KLiNb2O6 (R32): finding the right pressure for a target lattice parameter c

We want the lattice parameter c of KLiNb2O6 (R32) at 13.908 Å, within 0.010 Å, and need the pressure that gets us there. Method: SevenNet-0, program: SevenNet. The available settings are limited to 0, 3, 6 and 12 GPa, and the answer must be sought among these.

First run at 0 GPa: 14.010 Å. 3 GPa is the next setting to try, since the current value is too high and pressure usually shortens the lattice parameters. It comes out at 13.939 Å. Still not there, though the direction is right. At 12 GPa we get 13.723 Å. Since 3 GPa and 12 GPa bracket the target, 6 GPa is next. Result: 13.867 Å. The target of 13.908 Å falls between the results for 3 GPa and 6 GPa, two neighbouring settings, but neither is within the tolerance. The closest is 3 GPa, at 13.939 Å. A straight line between the two results reaches 13.908 Å at about 4.3 GPa.